Goal: the thickness of a film with (10-10) faces that brings the minimum direct gap of LiIO3 (P6_3) to 3.443 eV, within 0.050 eV. Each run is a calculation with PBEsol in VASP. For reference, the settings that can be run are 4.7, 9.4, 14 and 18.7 Å. Values in between cannot be computed directly.

At 9.4 Å the result is 3.707 eV.

This is above the target. To see how the value responds, I run at 4.7 Å as well and get 4.400 eV.

The direction was wrong. On the other side, at 14 Å, the value is 3.467 eV.

This meets the target of 3.443 eV within the tolerance, which ends the search.